This search goes through 11 crystals of space group C2/m for a formation energy of -2.6155 eV/atom, within 0.1000 eV/atom. r2SCAN calculations in the unnamed plane-wave code treat one candidate at a time.

The table lists the volume per atom of each candidate, taken from earlier calculations.

| candidate | volume per atom (Å³) |
|---|---|
| SrCa4O5 | 14.46 |
| Sr4GeSnO8 | 13.84 |
| GaInSb2 | 25.37 |
| Mg5SeS4 | 18.18 |
| Mg2ZnC3N6 | 10.77 |
| BaBiO3 | 16.57 |
| MgAl5 | 16.87 |
| MgTiO3 | 10.44 |
| TiAl4Mo | 15.31 |
| Cu2Ag2TeO6 | 13.72 |
| ScIn2Cu3O6 | 13.39 |

In earlier results for crystals of space group C2/m, volume per atom and formation energy mostly rise together. A candidate with a larger volume per atom is therefore expected to have a higher formation energy. For GaInSb2, the first candidate, the formation energy comes out as 0.0288 eV/atom. Too high. Next comes BaBiO3, with a smaller volume per atom of 16.57 Å³. Result: -1.9943 eV/atom. The last two results, joined by a straight line, reach the target at a volume per atom of about 13.87 Å³. Of those left, Sr4GeSnO8 (13.84 Å³) is closest. It gives -2.6564 eV/atom. A match. Search finished after three runs.